## Which of the crystals of space group I-4 has the wanted band gap

The question was which of these 11 crystals of space group I-4 has a band gap of 2.89 eV, give or take 0.10 eV. I ran the candidates one by one with r2SCAN in the unnamed plane-wave code. These are the known mean atomic masses of the candidates:

| candidate | mean atomic mass (u) |
|---|---|
| WMoPb2O8 | 68.52 |
| InPS4 | 45.67 |
| GaAg2BS4 | 53.06 |
| BAsO4 | 24.95 |
| BaCaW2S8 | 66.80 |
| MgCdPb2As4 | 106.35 |
| Zn2SiGeAs4 | 66.40 |
| Li2InBS4 | 33.47 |
| BeCu2GeTe4 | 89.89 |
| Tl2CuAgTe4 | 136.32 |
| Pt3P | 154.05 |

Among crystals of space group I-4, a higher mean atomic mass mostly goes with a smaller band gap. That guides the choice here.

1. The first candidate was BAsO4. Its band gap came out at 5.52 eV.
2. That is too high, so I picked a crystal with a higher mean atomic mass: BeCu2GeTe4, at 89.89 u. It gave 0.17 eV.
3. A straight line through the two latest results hits the target at a mean atomic mass of about 56.87 u. The best match left is GaAg2BS4, at 53.06 u, and it gave 2.11 eV.
4. The last two results, on a straight line, call for a mean atomic mass near 38.25 u. Among the remaining crystals, Li2InBS4 is closest with 33.47 u. Its result was 3.51 eV.
5. Drawing a straight line through the last two points gives a mean atomic mass of roughly 42.15 u. InPS4, at 45.67 u, is the nearest one left. It gave 2.87 eV.

This one fits, so I stopped here.